### Selecting among crystals of space group P4/mmm by maximum zone-centre phonon frequency without LO shift

Which of 15 crystals of space group P4/mmm reaches a maximum zone-centre phonon frequency without LO shift of 572.1 cm⁻¹, within 20.0 cm⁻¹? Candidates are calculated one after another with r2SCAN in VASP. Earlier calculations give the volume per atom for each candidate:

| candidate | volume per atom (Å³) |
|---|---|
| MgPd | 15.6 |
| NiCu | 10.9 |
| Al4Ni3Ru | 12.1 |
| HfNbCN | 11.5 |
| TiNbCN | 10.4 |
| In2Co | 19.2 |
| NiRuGe2 | 13.2 |
| LuMgNO | 11.9 |
| Zr2CN | 12.6 |
| IrRu | 13.9 |
| ZrHfSi2 | 19.4 |
| HfTaC2 | 11.7 |
| TaVC2 | 10.2 |
| ScTiN2 | 10.4 |
| FePd | 13.7 |

The choice is guided by earlier results for crystals of space group P4/mmm: where the volume per atom is larger, the maximum zone-centre phonon frequency without LO shift is mostly lower.

Starting with IrRu, the calculated maximum zone-centre phonon frequency without LO shift is 174.4 cm⁻¹. To raise the value, TaVC2 (volume per atom 10.2 Å³, so smaller) is tried: 684.4 cm⁻¹. From a straight line through the last two points, the target lies at a volume per atom of roughly 11.0 Å³. NiCu, with 10.9 Å³, comes closest and gives 286.1 cm⁻¹. The value is too low. TiNbCN, whose volume per atom is smaller at 10.4 Å³, gives 584.2 cm⁻¹. The result lies within the tolerance, so the search stops at this crystal.